Exercise: which of 13 crystals that contain tin has a volume per atom of 14.643 Å³, within 0.500 Å³? The volume per atom is calculated with SevenNet-l3i5 in SevenNet 0.13.0, one candidate at a time. The mean atomic mass of each candidate is already known. It is listed below.

<table>
<tr><th>candidate</th><th>structure</th><th>mean atomic mass (u)</th></tr>
<tr><td>Si8Ge3Sn</td><td>P3m1</td><td>46.77</td></tr>
<tr><td>BaSc2SnO6</td><td>R32</td><td>44.19</td></tr>
<tr><td>Co3Sn2S2</td><td>R-3m</td><td>68.33</td></tr>
<tr><td>In2PdSn</td><td>P3m1</td><td>113.69</td></tr>
<tr><td>TiSnS4</td><td>Pc</td><td>49.14</td></tr>
<tr><td>NaLaTiSnO6</td><td>P4/mmm</td><td>42.45</td></tr>
<tr><td>Si5Ge6Sn</td><td>Cm</td><td>57.91</td></tr>
<tr><td>Si3Ge3Sn2</td><td>P3m1</td><td>67.45</td></tr>
<tr><td>LaAuSn</td><td>P6_3mc</td><td>151.53</td></tr>
<tr><td>Ba3ZrSn2O9</td><td>P-3m1</td><td>58.98</td></tr>
<tr><td>Sr2ZrSnO6</td><td>Amm2</td><td>48.12</td></tr>
<tr><td>Sn2PbSe3</td><td>P-3m1</td><td>113.59</td></tr>
<tr><td>SiGe2Sn</td><td>R3m</td><td>73.01</td></tr>
</table>

For crystals that contain tin, earlier results link the two properties: a higher mean atomic mass mostly comes with a larger volume per atom. This tells us which candidate to try.

For BaSc2SnO6, the first candidate, we get 13.995 Å³. This is too low. So we pick a crystal with a higher mean atomic mass: Sr2ZrSnO6, with 48.12 u. It gives 14.328 Å³. This crystal is the one we were looking for.